**Finding the pressure that gives In4SeS5 (C2) a chosen density**

The aim is to find the pressure at which In4SeS5 (C2) has a density of 5.19 g/cm³, within 0.01 g/cm³. Method: PBE in VASP 6.6.1. Runs are possible only at the following settings: 0, 1, 2 and 4 GPa.

First run: 1 GPa, result 5.00 g/cm³. So far the result is too low. Because pressure raises the density, the search moves to 2 GPa, which gives 5.07 g/cm³. A straight line through the two latest runs points to about 3.7 GPa. The run at 4 GPa, closest to it, gives 5.19 g/cm³. This meets the target of 5.19 g/cm³ within the tolerance, and the search ends after three runs.